Target: density of 9.80 g/cm³ for WSe2 (P6_3/mmc), within 0.08 g/cm³. Setting to vary: pressure. Calculations with MACE-MPA-0+D3(BJ) in MACE 0.3.16. Settings are limited to 0, 1.5, 3 and 6 GPa. Other values cannot be run.

First calculation at 0 GPa gives 9.18 g/cm³. Value too low at this point. Pressure raises the density, so we try 1.5 GPa next. The run gives 9.40 g/cm³.

A line through the last two points hits the target near 4.2 GPa. Closest option is 3 GPa. Got 9.59 g/cm³. From a straight line through the last two results: about 4.7 GPa. Nearest setting, 6 GPa, gives 9.98 g/cm³. No setting meets the target. The target of 9.80 g/cm³ lies between the results for 3 GPa and 6 GPa. Neither result is within the tolerance. The closest is 6 GPa, with 9.98 g/cm³. A straight line between the two results reaches 9.80 g/cm³ at about 4.6 GPa.